### Candidates from crystals of space group P3m1 for a given minimum direct gap

Using GPAW with PBE, candidates among 16 crystals of space group P3m1 are calculated one by one until one has a minimum direct gap of 2.06 eV, within 0.10 eV.

Already available for all candidates is the mean atomic mass:

| candidate | mean atomic mass (u) |
|---|---|
| ZnBeO2 | 27 |
| InAgPCl | 72 |
| HgPbTeS | 142 |
| Zn3HgSe4 | 89 |
| Na3Li3P2 | 19 |
| LiCuCl2 | 35 |
| Sr3GeSe | 83 |
| LaSc2BiO6 | 53 |
| CdHgS2 | 94 |
| Mg2ZnCdS4 | 44 |
| SiGe3O8 | 31 |
| RbAgGeF6 | 42 |
| SiGe3 | 61 |
| BaAlGeH | 59 |
| AlGaSbAs | 73 |
| Al3InP4 | 40 |

Guide for the choice: in earlier results for crystals of space group P3m1, a higher mean atomic mass mostly comes with a smaller minimum direct gap. Starting with Mg2ZnCdS4, the minimum direct gap comes out at 1.91 eV. The result lies below the target. The next candidate therefore has a lower mean atomic mass: Al3InP4, at 40 u, which gives 1.65 eV. Al3InP4 does not fit the trend and moves the value away from the target. The mean atomic mass cannot be the whole story. To bring the value up, ZnBeO2 is chosen (mean atomic mass 27 u, lower). Result: 2.11 eV. This crystal fits the target, and the search ends after three runs.